The goal is a band gap of 2.317 eV, with a tolerance of 0.200 eV, among 12 crystals of four elements. We work through them one by one with r2SCAN0 calculations in VASP 6.6.1. Before these calculations, the crystal structures had already been relaxed with r2SCAN.

The table gives the mean atomic mass for each candidate, which we have already.

| candidate | structure | mean atomic mass (u) |
|---|---|---|
| BaHfAl2O6 | P4/mmm | 46.6 |
| ZnIn2SnO6 | R3 | 51.0 |
| Mg5PbSe3S3 | Cm | 55.2 |
| GaBPN | Pmc2_1 | 31.4 |
| Al2GaInP4 | P-4m2 | 45.3 |
| K4MgNi3F12 | Im-3m | 29.2 |
| MgZnSn2As4 | Aem2 | 78.3 |
| BaZr2PbO6 | P4/mmm | 62.3 |
| KScZr2O6 | Amm2 | 36.2 |
| GaIn2AsP2 | Cc | 72.7 |
| Y2CN2O2 | P-3m1 | 35.7 |
| Cs3RbGa4S8 | C2 | 63.7 |

For crystals of four elements, the mean atomic mass and the band gap have mostly moved in opposite directions in earlier results: a higher mean atomic mass, a smaller band gap. That tells us where to look next.

First we calculate ZnIn2SnO6. The result is 4.088 eV.

Since that's too high, we look for a higher mean atomic mass. For Cs3RbGa4S8 the mean atomic mass is 63.7 u, and the result is 5.285 eV.

Against what the rule of thumb suggests, Cs3RbGa4S8 takes us further from the target, which shows the mean atomic mass isn't the whole story. Since that's too high, we look for a higher mean atomic mass. For MgZnSn2As4 the mean atomic mass is 78.3 u, and the result is 1.434 eV.

The linear estimate says a mean atomic mass of about 75.0 u. The best match left is GaIn2AsP2, with 72.7 u, and it comes out at 2.229 eV.

That is within the tolerance, so this crystal is the one we were looking for, found after four runs.